### Crystals that contain aluminium: identification of a crystal with a specified band gap

A crystal with a band gap of 5.136 eV (tolerance 0.200 eV) is sought among 11 crystals that contain aluminium. Each candidate is calculated in turn, using r2SCAN+rVV10 in VASP 6.6.1. The crystal structures had been relaxed beforehand with PBE.

The mean atomic mass, already known, is listed for each candidate:

```
candidate,structure,mean atomic mass (u)
La2Al8Ru,P4/mmm,54
AlGaInN3,Pmm2,42
CeAl2PbO6,R32,50
TaNbAl2O8,Cm,38
AlIn3Sb4,Pmm2,107
Al2O3,C2/m,20
AlGaAsN,R3m,46
YAlO3,cubic perovskite,33
AlCu6Sn,Pmm2,66
AlGa2Sb2As,Imm2,81
Sc2AlGaO6,R3,28
```

Previous results show that, for crystals that contain aluminium, the mean atomic masses and band gaps mostly move in opposite directions: a higher mean atomic mass goes with a smaller band gap. The choice was made accordingly.

1. The search begins with AlGaAsN, which gives 0.000 eV.
2. To raise the value, Al2O3 is calculated (mean atomic mass 20 u, lower): 5.112 eV.

This matches the target within the tolerance, and the search ends with this crystal.